To find which of 10 films that contain zirconium reaches an ionisation energy of 3.665 eV within 0.100 eV, calculations with PBEsol in SIESTA 5.4.2 are made candidate by candidate. Before these calculations, the structures were relaxed with another method, PBE. Earlier calculations provide the band gap for every candidate, as collected in the following table.

| candidate | crystal structure | film | band gap (eV) |
|---|---|---|---|
| ZrO2(100) | Pca2_1 | 10.6 Å | 3.64 |
| Sr2ZrTiO6(100) | I4/m | 5.7 Å | 3.49 |
| ZrGeO4(100) | I-4m2 | 5.8 Å | 2.42 |
| MgZrN2(11-20) | R-3m | 9.7 Å | 1.31 |
| ZrTiS4(010) | P2_1/m | 3.7 Å | 1.36 |
| ZrHfO4(010) | Pc | 10.1 Å | 3.29 |
| ZrSiC2(11-20) | R3m | 6.6 Å | 0.68 |
| ZrTiO4(100) | C2/m | 5.1 Å | 2.22 |
| MgZrO3(11-20) | R3c | 5.3 Å | 4.26 |
| Li2ZrO3(010) | C2/c | 9.1 Å | 2.98 |

Since earlier results for films that contain zirconium show a larger band gap mostly going with a higher ionisation energy, the candidates are chosen accordingly.

For ZrGeO4(100), the first candidate, the result is 6.364 eV.

Since the result is too high, the next candidate has a smaller band gap. This is MgZrN2(11-20), at 1.31 eV, and it gives 3.657 eV.

Since this is within the tolerance of the target value, this crystal is the one that was looked for, found after two runs.